Calculations with WC in PySCF 2.15.1 were used to find the thickness of a film with (001) faces at which the band gap of BaSe (rock salt) came to 1.908 eV, to within 0.010 eV. The calculations used structures previously relaxed with PBEsol. Runs were available for 6.6, 9.9, 13.1 and 16.4 Å, and only for these.

At 16.4 Å, the starting point, the result was 1.834 eV.

Next came 13.1 Å, which gave 1.867 eV. It was chosen because the first run, made at an extreme setting, had given a value that was too low, leaving settings on one side only.

A further step in the same direction, to 9.9 Å, gave 1.909 eV.

The result lay within the tolerance of the target, so no further runs were made.